We want the in-plane stress of VMnB2O6 (R-3) to be 3.2 GPa, within 0.6 GPa, and vary the biaxial strain in the (0001) plane to get there. The calculations use PBE in the unnamed plane-wave code. Only the following settings can be run: -1.6, -0.8, +0.8 and +1.6 %.

A first calculation at −0.8 % gives −2.9 GPa.
So far the result is too low. From physics we know that more stretching needs more tensile stress. Following that, the next run is at +1.6 %, which gives 5.4 GPa.
From the last two results, a straight line meets the target at roughly +0.96 %. The run at +0.8 %, the closest available, gives 2.8 GPa.
The result falls within the tolerance. No further runs are needed.